For NiSi (P2_13), the task is to tune the thickness of a film with (001) faces until the mean nearest-neighbour distance is 2.2722 Å to within 0.0020 Å. The calculations were done with r2SCAN in the unnamed plane-wave code. Only 4.5, 6.7, 8.9 and 11.2 Å are available as settings for the runs, so intermediate values can't be checked directly.

I started at 6.7 Å and got 2.2971 Å. That's too high, and from one run there's no telling which way to go, so the second run is at 8.9 Å. It gives 2.3069 Å.

That went the wrong way, so the next setting is 4.5 Å, on the opposite side. It comes out at 2.2711 Å. That sits within the tolerance of the target, so no further runs are needed. Total: three runs.